# Se (Pm-3m): density against share of Se replaced by S

At which share of Se replaced by S does the density of Se (Pm-3m) reach 5.70 g/cm³, within 0.10 g/cm³? Calculations with rev-vdW-DF2 in CP2K answer this. Calculations can be done for 0, 25, 50, 75 and 100 % and for no other setting.

We start at 25 %. The result is 5.19 g/cm³. The value is too low. With one point the direction is unclear. At 0 %, the second run gives 5.74 g/cm³. This is within the tolerance of the target, 5.70 g/cm³. The search ends here, after two runs. Exactly 5.70 g/cm³ would fall at about 1.8 %, interpolated between the runs.